Our question is at what pressure the lattice parameter b of NaBH4O4 (P2_1/c) reaches 9.884 Å, allowing a tolerance of 0.010 Å. To answer it, we run calculations with PET-OMAD-S+D3(BJ) in UPET 0.3.1. Only 0, 0.5, 1 and 2 GPa are available as settings for the runs, and any answer must be chosen from among them.

We begin with a first run at 2 GPa, which gives 9.744 Å.

With a value that is too low, we can use what physics tells us to pick the next setting. In this case pressure usually shortens the lattice parameters, which points toward 1 GPa, and that setting gives 9.831 Å.

Using a straight line through the last two points, we estimate that the target lies at about 0.39 GPa. The run at 0.5 GPa, the nearest available setting, yields 9.885 Å.

That result is close enough to the target, 9.884 Å, and the search ends after three runs.